PBEsol calculations in the unnamed plane-wave code are used to find the share of As replaced by Si at which BaRu2As2 (I4/mmm) has a lattice parameter a of 4.1493 Å, to within 0.0008 Å. Calculations can be done at 0, 3.85, 6.25 and 10 % only.

First run at 6.25 %: 4.1514 Å. Above target. To find the direction, a second run at 10 %: 4.1606 Å. The last step moved away from the target, so 0 %, on the other side, is next. It gives 4.1424 Å. The last two points put the target near 3.8 % on a straight line. Run at 3.85 %, the nearest available, gives 4.1493 Å. That is near enough to 4.1493 Å, so the search ends after four runs.